# Which biaxial strain in the (001) plane gives GaCuSe2 (I-42d) the strain normal to the plane we want

Here's the question. At what biaxial strain in the (001) plane does the strain normal to the plane of GaCuSe2 (I-42d) reach 2.22 %, within 0.20 %? We answer it with SevenNet-0 calculations in SevenNet 0.13.0. We can't pick any setting we like. We can run at -1.6, -0.8, +0.8 and +1.6 %, and only there.

At +1.6 %, the result is −2.16 %. That's our starting point.

The last value was too low. We know a crystal that is stretched in a plane usually gets thinner across it. That tells us the side to search. +0.8 % is next, and it gives −1.08 %.

Put a straight line through those two points. The target sits at roughly −1.64 %. We run −1.6 %, the nearest setting, and get 2.18 %.

Close enough to 2.22 %. We can stop.

To sum up, here are all the runs in the order we made them.

| strain (%) | normal strain (%) |
|---|---|
| 1.6 | −2.16 |
| 0.8 | −1.08 |
| −1.6 | 2.18 |